## Searching among elemental crystals for a target longitudinal speed of sound

Using PET-MAD-S 1.6 in UPET, we compute the longitudinal speed of sound of 14 elemental crystals one by one until a candidate reaches 16.92 km/s within 0.60 km/s.

The table below gives the mean nearest-neighbour distance of every candidate from earlier calculations.

\begin{tabular}{lr}
\hline
candidate & mean nearest-neighbour distance (Å) \\
\hline
Ag (P6\_3/mmc) & 2.91 \\
Pd (hcp) & 2.75 \\
Mg (hcp) & 3.17 \\
Au (fcc) & 2.93 \\
W (bcc) & 2.75 \\
Mo (bcc) & 2.74 \\
Al (P6\_3/mmc) & 2.82 \\
C (diamond) & 1.54 \\
Ge (Ia-3) & 2.43 \\
Te (P3\_221) & 2.83 \\
Ge (R-3) & 2.47 \\
C (P6\_3/mmc) & 1.54 \\
Sn (diamond) & 2.85 \\
Al (hcp) & 2.82 \\
\hline
\end{tabular}

The choice of candidates follows a trend seen in earlier results for elemental crystals. In these, a larger mean nearest-neighbour distance usually comes with a lower longitudinal speed of sound. The first candidate is Mg, whose longitudinal speed of sound comes out at 6.06 km/s. The result lies below the target, which points to Ge (R-3) with its smaller mean nearest-neighbour distance of 2.47 Å. It yields 4.48 km/s. The result for Ge (R-3) moves away from the target, against the rule of thumb, so the mean nearest-neighbour distance is not all that counts. We continue the search. Since the result is too low, the next candidate has a smaller mean nearest-neighbour distance. C (diamond) (1.54 Å) gives 17.31 km/s. The value matches the target of 16.92 km/s within the tolerance, so this crystal ends the search after three runs.